This page records a search for the shear strain between [0001] and [1-100] at which the maximum zone-centre phonon frequency without LO shift of SiC (P6_3mc) comes to 815 cm⁻¹, with a tolerance of 2 cm⁻¹. All runs use non-SCC DFTB in DFTB+ 25.1. Any answer must be taken from the settings that can actually be run, which are 0, +1.5, +3 and +4.5 %.

A first calculation at 0 % yields 800 cm⁻¹. With the first run at the end of the available range and its result too low, the search can only move one way. Next is +3 %, which gives 815 cm⁻¹. That is within the tolerance, and the search is complete.